Determination of the share of Al replaced by In giving a set lattice parameter a for Al3GaO6 (R3)

Task: find the share of Al replaced by In at which Al3GaO6 (R3) has a lattice parameter a of 5.1911 Å (tolerance 0.0300 Å). Method: PBEsol, in VASP. Restriction: the setting is limited to 0, 33.3, 66.7 and 100 %.

The first run is at 33.3 % and gives 5.0349 Å. Since the value is too low and one run cannot show the direction, the next run is at 100 %. It gives 5.3926 Å. By a straight line through the last two points, the target lies at about 62 %. Next run at 66.7 %, the nearest possible setting, gives 5.2095 Å. This is close enough to the target, and the search ends here after three runs.

Summary of runs in the sequence carried out:

| share replaced (%) | a (Å) |
|---|---|
| 33.3 | 5.0349 |
| 100 | 5.3926 |
| 66.7 | 5.2095 |